# Identifying a crystal with the target density among crystals that contain vanadium

To find a density of 9.8 g/cm³ within 0.2 g/cm³ among 10 crystals that contain vanadium, candidates are calculated one at a time with PBE in the unnamed code. For all candidates, the mean atomic mass is known beforehand and listed below.

<table>
<tr><th>candidate</th><th>mean atomic mass (u)</th></tr>
<tr><td>ScHf2V (Pmm2)</td><td>113.22</td></tr>
<tr><td>Li2VCoP2 (P-4m2)</td><td>30.95</td></tr>
<tr><td>Ti3VO8 (P2/m)</td><td>26.88</td></tr>
<tr><td>V2MnFe (P4/mmm)</td><td>53.17</td></tr>
<tr><td>TiVO4 (Imm2)</td><td>27.13</td></tr>
<tr><td>Li4VMnCo2P4 (I-42m)</td><td>31.28</td></tr>
<tr><td>VCrCd2Pt2 (R3m)</td><td>119.65</td></tr>
<tr><td>ErVO4 (I4_1/amd)</td><td>47.03</td></tr>
<tr><td>HfVCr4C4 (C2/m)</td><td>48.55</td></tr>
<tr><td>VAg3O4 (I-42m)</td><td>54.82</td></tr>
</table>

Since earlier results for crystals that contain vanadium show that a higher mean atomic mass mostly goes with a higher density, the choice follows this trend.

For the first candidate, Li4VMnCo2P4, the density is 3.7 g/cm³. A higher mean atomic mass should raise the result, so VCrCd2Pt2 (119.65 u) is calculated next, giving 9.8 g/cm³. It is thus the crystal sought, identified after two runs.